Screening crystals that contain caesium for a specified electronic permittivity

The electronic permittivity of 11 crystals that contain caesium is calculated one candidate at a time, with PBEsol in Quantum ESPRESSO 7.5, until one reaches 2.886 within 0.030.

Values of the band gap, taken from earlier calculations, are listed for all candidates.

```
candidate,band gap (eV)
CsRbICl (P4mm),4.117
CsLi3Br4 (Pm-3m),2.951
CsKHfF6 (P3m1),7.249
Cs2SnF6 (Fm-3m),5.718
Cs2ClF (P4/mbm),4.786
CsKB6H6 (F-43m),4.524
CsAlF4 (P4/mmm),7.063
CsRbCl2 (P-3m1),4.889
CsB3H3 (Fm-3m),4.128
CsCaH3 (cubic perovskite),2.882
Cs2ClF (P4/mmm),4.705
```

Among crystals that contain caesium, those with a larger band gap have mostly had a lower electronic permittivity in earlier results, and the search uses this.

1. Cs2ClF (P4/mbm) is calculated first and gives 2.701.
2. The result lies below the target, so CsB3H3 is tried next, as its band gap is smaller (4.128 eV). It gives 2.878.

This meets the target within the tolerance, so the search ends here with this crystal.